At what biaxial strain in the (001) plane does the density of SiGe5N8 (F-43m) reach 6.10 g/cm³, within 0.01 g/cm³? Calculations with PET-OMat-S in UPET answer this. Calculations can be run at -3, -2, -1 and 0 % and at no other settings.

First run: 6.17 g/cm³ at −2 %. A value that is too high calls for a change of setting. It is known that stretching a crystal usually lowers its density. This points to −1 %. With −1 %, the value is 6.09 g/cm³. The result meets the target within the tolerance. No further runs are needed. By interpolation, exactly 6.10 g/cm³ corresponds to about −1.12 %.